**Search among crystals of space group P3m1 that contain nitrogen for a chosen minimum optical phonon frequency**

The aim is to find, among 11 crystals of space group P3m1 that contain nitrogen, a crystal whose minimum optical phonon frequency is 208 cm⁻¹ to within 4 cm⁻¹. The minimum optical phonon frequency was computed with r2SCAN in VASP 6.6.1, one candidate at a time.

From earlier calculations, the bulk modulus of each candidate is known. We list these values here.

| candidate | bulk modulus (GPa) |
|---|---|
| Al3AsPN | 100 |
| AlInSbN | 74 |
| MgGeN2 | 149 |
| YScAlN3 | 205 |
| AlB2PN2 | 218 |
| GaB2PN2 | 213 |
| In3P2N | 79 |
| Ga3P2N | 104 |
| YScInN3 | 186 |
| InBSbN | 97 |
| Al3P2N | 108 |

In earlier results for crystals of space group P3m1 that contain nitrogen, the bulk modulus and the minimum optical phonon frequency mostly rise together, so that a higher bulk modulus goes with a higher minimum optical phonon frequency. We use this to pick candidates.

1. For the first candidate, Al3AsPN, the calculation yields a minimum optical phonon frequency of 86 cm⁻¹.
2. The value lies below the target. A crystal with a higher bulk modulus is therefore next: AlB2PN2, whose bulk modulus is 218 GPa. It gives 210 cm⁻¹.

This crystal therefore meets the requirement, and no further candidates need to be calculated.